For TaNbCN (Cm), the pressure is sought at which the mean nearest-neighbour distance equals 2.224 Å within a tolerance of 0.001 Å. The calculations use PBE in SIESTA 5.4.2. At settings other than 0, 1.5, 3, 4.5 and 6 GPa, no runs could be done.

The first run, at 0 GPa, gives 2.234 Å. It is known that pressure usually brings the atoms closer together. With the current value too high, the search therefore moves to 3 GPa, where the result is 2.228 Å. By a linear estimate based on the last two runs, the target lies at about 5.0 GPa. The next run is therefore at 4.5 GPa, with the result 2.224 Å. The result therefore agrees with the target of 2.224 Å within the tolerance, and no further run is needed.